# PdTe (NiAs type): strain along [0001] under uniaxial stress required for a specified Drude plasma energy

For PdTe (NiAs type), the strain along [0001] under uniaxial stress is varied until the Drude plasma energy reaches 6.081 eV within 0.020 eV. All runs use r2SCAN in the unnamed code. The set of permitted settings is limited to -3.6, -2.4, -1.2 and 0 %.

The search starts at 0 %, where the result is 5.634 eV. With the first run at an end of the range and its value too low, only one direction is left to explore. The workflow continues with -1.2 %: 5.813 eV.

Not far enough yet, so the search continues in the same direction to -3.6 %, which gives 6.092 eV. This value is close enough to the target, and the search stops here. Between the runs, interpolation gives about -3.51 % for exactly 6.081 eV.